Calculations with PBEsol, carried out in Quantum ESPRESSO 7.5 for one candidate after another, are used to find which of 12 films with (010) faces that contain tungsten has a surface energy of 3.10 J/m² within 0.07 J/m².

Values of the mean nearest-neighbour distance, known from earlier calculations, are available for all candidates and are gathered below.

| candidate | crystal structure | film | mean nearest-neighbour distance (Å) |
|---|---|---|---|
| Ta2W(010) | Fmmm | 9.2 Å | 2.73 |
| TiW3(010) | Cmmm | 6.7 Å | 2.69 |
| TaW(010) | Cmm2 | 4.6 Å | 2.65 |
| Hf2W2N5(010) | C2/m | 6.4 Å | 2.05 |
| NbWO4(010) | Cmmm | 10.5 Å | 1.96 |
| W3MoSi8(010) | Immm | 7.8 Å | 2.54 |
| NbWMo2(010) | Cmmm | 6.7 Å | 2.69 |
| TaWSi4(010) | Cmmm | 15.9 Å | 2.58 |
| TaWMo(010) | Amm2 | 9.0 Å | 2.70 |
| NbW(010) | Cmme | 9.1 Å | 2.72 |
| Ta2W2Mo(010) | Cm | 6.7 Å | 2.70 |
| TaW3(010) | Cmmm | 9.0 Å | 2.70 |

Among films with (010) faces that contain tungsten, a larger mean nearest-neighbour distance has mostly gone together with a higher surface energy in earlier results, and the search makes use of this. A first calculation, for NbWMo2(010), yields a surface energy of 3.19 J/m². Above the target as it is, this result calls for a crystal with a smaller mean nearest-neighbour distance. The choice falls on TaW(010), with 2.65 Å, which gives 3.06 J/m². The crystal sought is therefore this one, found within the tolerance of the target after two runs.